### Search among crystals that contain nitrogen for a target band gap

The question is which of 13 crystals that contain nitrogen has a band gap of 4.94 eV, within 0.10 eV. The band gap is calculated with HSE06@PBE in GPAW 26.7.0, one candidate at a time. The calculations used structures relaxed earlier with r2SCAN. The following table gives each candidate with its mean atomic mass, known beforehand.

| candidate | mean atomic mass (u) |
|---|---|
| BeSiN2 (Pna2_1) | 16.3 |
| BeSiN2 (I-42d) | 16.3 |
| ZrHfN2O (Cm) | 62.7 |
| In2BN3 (P6_3mc) | 47.1 |
| AlGaInN3 (Cm) | 42.3 |
| Zr3Si3N8 (R3) | 33.6 |
| Si3Ge3N8 (P-6) | 29.6 |
| Si3Ge2SnN8 (Pm) | 32.9 |
| MgCN2 (R-3m) | 16.1 |
| HfSi3Ge2N8 (Pm) | 37.1 |
| Zn2SiSnN4 (Pc) | 41.7 |
| MgGeN2 (R-3m) | 31.2 |
| SrC2S2N2 (C2/c) | 29.1 |

The choice of candidates relies on earlier results for crystals that contain nitrogen. There, the band gap mostly falls as the mean atomic mass rises. Those with a higher mean atomic mass mostly have a smaller band gap.

The first candidate is MgGeN2. Its band gap comes out as 3.66 eV. Since the value is too low, BeSiN2 (Pna2_1) follows. Its mean atomic mass of 16.3 u is lower. The calculation gives 6.56 eV. By a straight line through the last two points, the target needs a mean atomic mass of about 24.6 u. Of the remaining crystals, SrC2S2N2 is closest with 29.1 u. It yields 5.01 eV. Its value meets the target of 4.94 eV within the tolerance. The search stops with this crystal.